Which of the crystals of the Cu3Au type has the shear modulus we are after

The question was which of 9 crystals of the Cu3Au type has a shear modulus of 42.14 GPa, within 4.00 GPa. I calculated the shear modulus one candidate at a time with MACE-MPA-0 in MACE 0.3.16. Here is the mean nearest-neighbour distance for each candidate, taken from earlier calculations:

```
candidate	mean nearest-neighbour distance (Å)
FePt3	2.7655
CoAg3	2.8569
YGa3	3.0289
La3Pb	3.5889
VPt3	2.7748
La3Al	3.5229
TiZn3	2.7788
LaSn3	3.3943
Co3Mo	2.5351
```

For crystals of the Cu3Au type, previous results suggest that the mean nearest-neighbour distance and the shear modulus mostly move in opposite directions. Candidates with a larger mean nearest-neighbour distance should therefore have a lower shear modulus, and I chose on that basis.

1. The first candidate was FePt3, and its shear modulus came out as 99.54 GPa.
2. The value was above the target. Going to a larger mean nearest-neighbour distance meant LaSn3, at 3.3943 Å, which gave 22.67 GPa.
3. That is too low, so the next candidate needed a smaller mean nearest-neighbour distance: YGa3, with 3.0289 Å. It gave 40.62 GPa.

That matches the target of 42.14 GPa, so the search among the crystals ended here after three runs.